# Screening of crystals that contain selenium for a target effective electron mass

It is to be found which of 13 crystals that contain selenium reaches an effective electron mass of 0.68 mₑ to within 0.02 mₑ. For this, r2SCAN+D3(BJ) calculations in VASP are run on one candidate at a time. Values of minimum direct gap from earlier calculations are given below for each candidate.

| candidate | structure | minimum direct gap (eV) |
|---|---|---|
| GaIn3Se2S2 | R3m | 0.899 |
| Sn4SeS7 | P3m1 | 1.486 |
| Hf2Sn2SeS7 | P3m1 | 1.604 |
| ZrSn2Se2S4 | C2/m | 0.794 |
| Ga2In4TeSe5 | Cm | 0.731 |
| WMoTeSe3 | P3m1 | 0.847 |
| Sn3SeS5 | P3m1 | 1.656 |
| Hg3AsSe3SI | P6_3mc | 1.646 |
| BiSbTe2Se | R3m | 0.347 |
| Mo2SeS3 | Pm | 1.670 |
| BiAsTe2Se | R3m | 0.426 |
| In2SeS | P3m1 | 1.031 |
| Cu2Bi2SeSO2 | P4mm | 0.860 |

Earlier results for crystals that contain selenium show that those with a larger minimum direct gap mostly have a larger effective electron mass. This trend is used to guide the choice of candidates.

1. A first calculation was made for Hf2Sn2SeS7, giving 0.54 mₑ.
2. The value is too low. The search moves to a larger minimum direct gap. For Sn3SeS5, with 1.656 eV, the result is 0.42 mₑ.
3. The result for Sn3SeS5 moved away from the target, against the rule of thumb, so the minimum direct gap is evidently not all that counts. The search was continued. Since the result was too low, Mo2SeS3 was chosen next for its larger minimum direct gap of 1.670 eV. A value of 0.68 mₑ was obtained.

The target of 0.68 mₑ is met by this crystal, so the search is ended here.